Finding the biaxial strain in the (11-20) plane that gives CdS (wurtzite) the wanted band gap

My target is a band gap of 1.19 eV for CdS (wurtzite), with a tolerance of 0.01 eV. I vary the biaxial strain in the (11-20) plane and calculate each setting with LDA in SIESTA 5.4.2. My runs are restricted to 0, +0.5, +1 and +1.5 %.

I started at 0 %, which gives 1.24 eV.

Since the first value, taken at one end of the available settings, was too high, the remaining candidates all lie on a single side. Next comes +0.5 %, and it gives 1.20 eV. That is close enough to the target of 1.19 eV, and the search ends here.